The aim is to find the pressure at which the volume per atom of MgO (rock salt) comes to 9.280 Å³, within 0.020 Å³. Calculations with rigid-ion Morse in LAMMPS are used for this. Calculations are possible at 0, 1.5, 3, 4.5 and 6 GPa and at no other settings.

The first run, at 0 GPa, gives 9.530 Å³.

As pressure lowers the volume per atom, and the present result is too high, the setting 3 GPa lies on the appropriate side. Its run gives 9.368 Å³.

Drawing a straight line through the last two results places the target at about 4.6 GPa. The run is made at 4.5 GPa, the nearest setting, and gives 9.293 Å³.

This is within the tolerance, and the search ends here.